# A crystal with a chosen effective electron mass among crystals of space group Pm

I ask which of 11 crystals of space group Pm has an effective electron mass of 0.613 mₑ, within 0.020 mₑ, and calculate the effective electron mass for one candidate at a time with PBEsol in SIESTA 5.4.2.

I list the band gap of each candidate as found in earlier calculations.

| candidate | band gap (eV) |
|---|---|
| RbNaH2O2 | 2.55 |
| TaNbV2O10 | 1.66 |
| MgZnO2 | 1.71 |
| Si5SnN8 | 2.82 |
| Ge2SnN4 | 0.77 |
| CsNaH2O2 | 2.54 |
| KNaH2O2 | 2.81 |
| ZrHf2SnO8 | 2.45 |
| ZnCd3Te2Se2 | 0.45 |
| Y3GaN4 | 1.17 |
| GaInSeS | 0.82 |

I choose candidates with the help of earlier results for crystals of space group Pm: in these, the band gap and the effective electron mass mostly rise together, so a larger band gap points to a larger effective electron mass. For Ge2SnN4, the first candidate, the result is 0.190 mₑ. The result stays under the target, so the next candidate should have a larger band gap. For MgZnO2, with 1.71 eV, I get 0.244 mₑ. Since the result lies below the target, I choose a candidate with a larger band gap. It is RbNaH2O2 (2.55 eV), and the result is 0.487 mₑ. That is too low, so I turn to a crystal with a larger band gap: Si5SnN8, whose band gap is 2.82 eV. It gives 0.611 mₑ. The search is complete after four runs, since this is the crystal sought.